The aim is to find the thickness of a film with (110) faces at which the density of states near the Fermi level of MnGa (P4/mmm) reaches 0.66 states/eV per atom within 0.02 states/eV per atom. Each run uses PBEsol in GPAW 26.7.0. Only the settings 3.8, 7.6, 11.3 and 15.1 Å are available for calculation.

Run 1 is at 3.8 Å and gives 1.17 states/eV per atom. A value that is too high at the end of the range leaves only one direction open. This was the case for the first run. The next run used 11.3 Å. The calculation gave 0.65 states/eV per atom. This is within the tolerance. The search is complete.